The target is a volume per atom of 13.023 Å³ for NiSi2 (fluorite), with a tolerance of 0.004 Å³, and the setting to be varied is the strain along [001] under uniaxial stress. The calculations are done with PET-OMAD-S in UPET 0.3.1. The calculations are possible at the settings -3, -2, -1 and 0 % and at no others.

Starting at 0 %, the calculation returns 13.081 Å³. So far the value is too high. Since stretching a crystal usually gives it more volume, the next setting should lie on the side that corrects this, and -1 % was chosen. It gave 13.049 Å³. The last two runs define a straight line that crosses the target at about -1.8 %. Of the available settings, -2 % is closest, and it yields 13.020 Å³. This is within the tolerance, and the search ends here after three runs.

All runs described in this section appear in the following table, listed in the sequence in which they were made.

\begin{tabular}{lr}
\hline
strain (\%) & volume per atom (Å³) \\
\hline
0 & 13.081 \\
-1 & 13.049 \\
-2 & 13.020 \\
\hline
\end{tabular}